The question is which of 12 crystals that contain zirconium has a mean nearest-neighbour distance of 1.9739 Å, within 0.0300 Å. I calculated the mean nearest-neighbour distance for one candidate at a time, with MACE-MPA-0 in MACE 0.3.16.

The mean atomic mass is already known for each candidate. Here it is:

```
candidate            mean atomic mass (u)
Zr6InCoSb (P-62m)                      94
ZrHfTi2N4 (Cccm)                       53
Zr2HfTiO8 (P-1)                        45
ZrWSn2Se4S4 (C2/m)                     80
Ca3ZrSn2O9 (Cmmm)                      40
ZrHfNbVO8 (I-4)                        45
ZrNbGeO6 (P3m1)                        39
ZrZn4As2P2 (P4/mmm)                    63
Zr3Ti4VSi8 (Pmm2)                      46
ZrGeO4 (Pmmm)                          38
ZrHfO4 (P-4m2)                         56
ZrHfTi6Si8 (Cmmm)                      49
```

Earlier results tell us something about crystals that contain zirconium. When the mean atomic mass is higher, the mean nearest-neighbour distance is mostly larger too. I relied on that.

I started with ZrHfTi6Si8, which gives 2.6216 Å. The value is too high. Next came ZrGeO4, with a lower mean atomic mass of 38 u. That gives 1.9877 Å. That settles it, after two runs in total.